**A search among crystals of three elements for a crystal with a given longitudinal speed of sound**

Which of 12 crystals of three elements has a longitudinal speed of sound of 5.85 km/s, within 0.20 km/s? We answer this by calculating one candidate at a time with PET-OMat-S in UPET. The table below lists the volume per atom of each candidate, known from earlier calculations.

```
candidate             volume per atom (Å³)
Mn2CoNi (P4/mmm)                     12.05
Na4Ag5P3 (P-1)                       32.89
Sc6InN7 (R-3m)                       11.74
Al2MoO6 (P-31m)                       9.55
Ca2Mn2N (P4/mmm)                     19.29
Hf6Ga2Re (P-62m)                     20.08
TiTaIr2 (P4/mmm)                     15.57
VFeBi (half-Heusler)                 17.44
Nb3Al7Ru2 (Fmmm)                     15.81
GaCuS2 (P4/mmm)                      15.99
TaVIr2 (P4/mmm)                      14.98
NbIn2Ni9 (P4/mmm)                    12.76
```

Earlier results for crystals of three elements show that those with a larger volume per atom mostly have a lower longitudinal speed of sound. This guides the choice of the next candidate.

For VFeBi, the first candidate, the longitudinal speed of sound is 4.22 km/s. That is too low, so a crystal with a smaller volume per atom is next: Mn2CoNi, with a volume per atom of 12.05 Å³. It gives 5.83 km/s. The search is complete: this is the crystal we were after, found after two runs.